**Finding the strain along [100] under uniaxial stress that gives MnFeCoNi (Pmm2) the wanted maximum atomic spin moment**

At which strain along [100] under uniaxial stress does the maximum atomic spin moment of MnFeCoNi (Pmm2) reach 2.400 μB, within 0.005 μB? I answer this question with PBEsol calculations in VASP 6.6.1. I can only run the calculation at the following settings: -0.8, 0, +0.8 and +1.6 %.

The first run, at +0.8 %, gives 2.365 μB. The value is too low. With only one run I cannot tell in which direction to move, so I try -0.8 % next and obtain 2.293 μB. A linear estimate based on the last two runs gives about +1.58 %. Since +1.6 % is the nearest setting available, I run it and find 2.400 μB. That is close enough to the target of 2.400 μB, and I stop after three runs.